Target: a mean nearest-neighbour distance of 2.30 Å for NiS (NiAs type), within 0.01 Å. The pressure is varied in PBEsol runs with the unnamed code. The only available settings are 0, 5, 10 and 15 GPa.

The search starts at 15 GPa, which gives 2.28 Å.

The current result is too low. This points to 5 GPa, because pressure usually brings the atoms closer together, and the run at 5 GPa gives 2.32 Å.

A straight line through the two latest runs hits the target at about 10.0 GPa. At 10 GPa, the nearest available setting, the result is 2.30 Å.

This is within tolerance of the target, so the search ends.